Objective: identify which of 10 crystals of space group Pm that contain selenium has a minimum direct gap of 0.872 eV, within 0.040 eV. The minimum direct gap is calculated for one candidate at a time with PBE+D3(BJ) in VASP. Table: volume per atom of each candidate, taken from earlier calculations.

| candidate | volume per atom (Å³) |
|---|---|
| In4Se3S | 28.6 |
| WMo3Se5S3 | 18.9 |
| Cd3HgSe4 | 28.9 |
| Bi3SbTe5Se | 32.2 |
| Al4Se3S | 23.8 |
| Ga8Te3Se3S2 | 25.8 |
| Bi2Sb2Te2Se3S | 28.7 |
| WMo3Se4S4 | 18.6 |
| Ga4Se3S | 23.7 |
| W3MoTe3Se4S | 21.2 |

In earlier results for crystals of space group Pm that contain selenium, crystals with a larger volume per atom mostly had a smaller minimum direct gap, and this is used to direct the search. Candidate 1: WMo3Se4S4. Calculated minimum direct gap: 1.161 eV. To lower the result, W3MoTe3Se4S is chosen, whose volume per atom is larger (21.2 Å³). Its value is 0.816 eV. Below target. Selecting a smaller volume per atom: WMo3Se5S3, volume per atom 18.9 Å³, result 1.092 eV. The search ends here without a candidate. According to the rule that guided it and the values computed so far, the wanted crystal would have a volume per atom from 18.9 Å³ to 21.2 Å³, and none of the candidates not yet computed lies in that interval. Of the crystals computed, W3MoTe3Se4S came closest, at 0.816 eV.